### Setting the band gap of GaIn2P3 (Imm2) by adjusting the share of P replaced by As

Question: at which share of P replaced by As does the band gap of GaIn2P3 (Imm2) reach 0.300 eV, within 0.030 eV? Calculations with r2SCAN in VASP answer it. Settings are limited to 0, 16.7, 50, 83.3 and 100 %.

Starting at 100 % gives 0.222 eV.

The opening run took the outermost setting and fell short of the target. This leaves a single direction open. Moving to 50 % gives 0.663 eV.

The results at 50 % and 100 % bracket the target. The next run, at 83.3 %, gives 0.352 eV.

The target of 0.300 eV falls between the results for 83.3 % and 100 %, and neither is close enough. The best available is 83.3 %, with 0.352 eV. Interpolating linearly between the two gives about 90 %.